The task is to find, among 12 films that contain calcium, a crystal with an ionisation energy of 6.328 eV give or take 0.200 eV. We work through the candidates one by one, using PBEsol in CP2K.

The table below gives the band gap for each candidate, taken from earlier calculations.

```
candidate	crystal structure	film	band gap (eV)
CaCl2(111)	fluorite	15.3 Å	5.049
CaGaN(100)	P4/nmm	3.5 Å	0.681
Ca2Si(111)	antifluorite	4.1 Å	0.782
BaCaSn2S4(010)	–	12 Å, Ca at the surface	1.668
BaCa2F6(10-10)	P-3m1	7.0 Å	5.944
Ca4SiGe(101)	P4/mmm	4.1 Å	0.625
Ca3In2As4(001)	Pnnm	4.3 Å	0.960
CaAl2Si2(11-20)	P-3m1	4.1 Å	0.728
CaCuP(11-20)	P6_3/mmc	6.0 Å	0.490
SrCaTi2O6(100)	I-42m	8.1 Å	2.472
Ba2CaMoO6(110)	Fm-3m	11.8 Å	2.087
Ca2BrN(11-20)	R-3m	7.3 Å	1.275
```

When choosing among films that contain calcium, it helps that a larger band gap has mostly gone with a higher ionisation energy in earlier results for such crystals. We let this guide the search.

The first candidate is CaAl2Si2(11-20), and its ionisation energy comes out at 4.683 eV. The value lies below the target, so we turn to SrCaTi2O6(100), whose band gap of 2.472 eV is larger. It comes out at 6.337 eV. With that, this crystal meets the target of 6.328 eV, and no further candidates need checking.